## A wanted density of states near the Fermi level among crystals that contain nitrogen

Which of these 13 crystals that contain nitrogen has a density of states near the Fermi level of 0.306 states/eV per atom, within 0.007 states/eV per atom? I calculate the density of states near the Fermi level one candidate at a time, with r2SCAN in the unnamed plane-wave code. Before computing the values, I relaxed the structures with rVV10. Each candidate with its known mean atomic mass:

```json
[
  {"candidate": "B2AsN (C2/m)", "mean atomic mass (u)": 27.64},
  {"candidate": "AlBPN (P3m1)", "mean atomic mass (u)": 20.69},
  {"candidate": "AlBSbN (P3m1)", "mean atomic mass (u)": 43.39},
  {"candidate": "AlInSbN (Cm)", "mean atomic mass (u)": 69.39},
  {"candidate": "Au2Bi2PNCl2 (R3m)", "mean atomic mass (u)": 115.97},
  {"candidate": "GaB3Sb2N2 (Pmm2)", "mean atomic mass (u)": 46.71},
  {"candidate": "Ga3InSbN3 (P3m1)", "mean atomic mass (u)": 60.97},
  {"candidate": "Al2PN (P-3m1)", "mean atomic mass (u)": 24.74},
  {"candidate": "AlBAsN (P3m1)", "mean atomic mass (u)": 31.68},
  {"candidate": "B2PN (P-3m1)", "mean atomic mass (u)": 16.65},
  {"candidate": "GaB2SbN2 (Cm)", "mean atomic mass (u)": 40.19},
  {"candidate": "AlGaSbN (P3m1)", "mean atomic mass (u)": 58.12},
  {"candidate": "ScBN2 (C2/m)", "mean atomic mass (u)": 20.95}
]
```

I rely on a trend seen in earlier results for crystals that contain nitrogen: a higher mean atomic mass usually means a higher density of states near the Fermi level. I begin with GaB3Sb2N2 and get a density of states near the Fermi level of 0.097 states/eV per atom. Below target. The next choice is Au2Bi2PNCl2, with a higher mean atomic mass of 115.97 u, giving 0.309 states/eV per atom. This crystal meets the target. Done after two runs.